# Selecting from crystals that contain phosphorus by band gap

Our target is a band gap of 6.687 eV, with a tolerance of 0.040 eV, somewhere among 15 crystals that contain phosphorus. We calculate the candidates one by one with HSE06@PBE in GPAW 26.7.0. Before these calculations, the structures had been relaxed with LDA.

The following table gives the known mean atomic mass of each candidate.

| candidate | structure | mean atomic mass (u) |
|---|---|---|
| B4SbP3 | P-43m | 32.2 |
| GaPO4 | C222_1 | 27.4 |
| Al2AsP | P-4m2 | 40.0 |
| Al2InP3 | I-4m2 | 43.6 |
| In3AsP2 | I-4m2 | 80.2 |
| Ga2AsP | Pm | 61.3 |
| Al3As2P | I-4m2 | 43.6 |
| YZn3As2P | P-6m2 | 66.6 |
| Al5BPN5 | P3m1 | 20.6 |
| Al3AsP2 | Imm2 | 36.3 |
| Al2Ga3As4P | Cm | 59.4 |
| Al2Ga3As2P3 | Cm | 50.6 |
| Zn4Si3GeP8 | P-4 | 41.6 |
| Ga3AsP2 | P3m1 | 57.7 |
| Al2GaP3 | P3m1 | 36.1 |

The search is guided by a trend seen in earlier results for crystals that contain phosphorus. Those with a higher mean atomic mass mostly have a smaller band gap.

Our first calculation, for Al2GaP3, gives a band gap of 2.226 eV. The target lies above this result, so the search continues with GaPO4, which has a lower mean atomic mass of 27.4 u. It yields 6.711 eV. With 6.711 eV, GaPO4 meets the target. In total we needed two runs.